### How the pressure controls the volume per atom of HfNb7C2N6 (Pmm2)

Using UPET 0.3.1 and PET-MAD-S 1.6, we look for the pressure at which the calculated volume per atom of HfNb7C2N6 (Pmm2) equals 10.62 Å³, allowing a deviation of 0.03 Å³. For this task, the runs have been set up at 0, 5, 10 and 15 GPa and at no other settings.

Our first run is at 0 GPa, and it comes out at 11.01 Å³.

Our current result is too high, and we know that pressure lowers the volume per atom. This tells us which side of the range to search, and the next run, with 5 GPa, gives 10.81 Å³.

If we draw a straight line through the two most recent results, it meets the target near 9.8 GPa. We therefore run at 10 GPa, the closest setting we can use, and get 10.63 Å³.

That is close enough to the target of 10.62 Å³, and the search stops after three runs.